### The ionisation energy of films that contain oxygen: a search for a target value

We search among 13 films that contain oxygen for one whose ionisation energy equals 3.75 eV to within 0.20 eV. Each candidate is calculated in turn, using PBEsol in SIESTA. From earlier calculations, we know the mean nearest-neighbour distance of each candidate. The values are collected in the table below.

| candidate | crystal structure | film | mean nearest-neighbour distance (Å) |
|---|---|---|---|
| TiO2(100) | P4_2/mnm | 9.2 Å | 1.85 |
| Ba2CuO3(010) | Immm | 8.2 Å | 2.14 |
| HfO2(100) | I4_1/amd | 4.0 Å | 1.96 |
| SiO2(100) | rutile | 6.4 Å | 1.74 |
| CsClO4(001) | F-43m | 4.0 Å | 1.78 |
| Si4SeO7(110) | – | 12 Å, Se at the surface | 1.67 |
| Ba2TiO4(001) | I4/mmm | 13.5 Å | 2.19 |
| GaInO3(10-10) | P6_3/mmc | 8.6 Å | 1.98 |
| GeO2(0001) | P3_221 | 9.5 Å | 1.76 |
| InCuO2(11-20) | P3m1 | 7.0 Å | 1.98 |
| CaHfO2F2(11-20) | R3m | 7.4 Å | 2.07 |
| NaIO4(001) | I4_1/a | 5.9 Å | 1.93 |
| CsCuO(100) | Cmcm | 8.9 Å | 2.21 |

Earlier results for films that contain oxygen show that those with a larger mean nearest-neighbour distance mostly have a lower ionisation energy. This trend guides the choice of which candidate to try next. We start with GaInO3(10-10), for which the calculation gives 6.14 eV. That result is too high, so a crystal with a larger mean nearest-neighbour distance comes next: Ba2CuO3(010), whose mean nearest-neighbour distance is 2.14 Å. It gives 2.79 eV. A linear estimate from the last two results places the target at a mean nearest-neighbour distance of roughly 2.09 Å. Among those left, CaHfO2F2(11-20), with 2.07 Å, is nearest, and its result is 5.57 eV. The results gathered so far, read alongside the rule that steered the search, point to a mean nearest-neighbour distance somewhere between 2.07 Å and 2.14 Å for the crystal we are looking for. None of the remaining candidates lies in that range, so the search stops here. Of all the crystals computed, Ba2CuO3(010) came nearest, at 2.79 eV.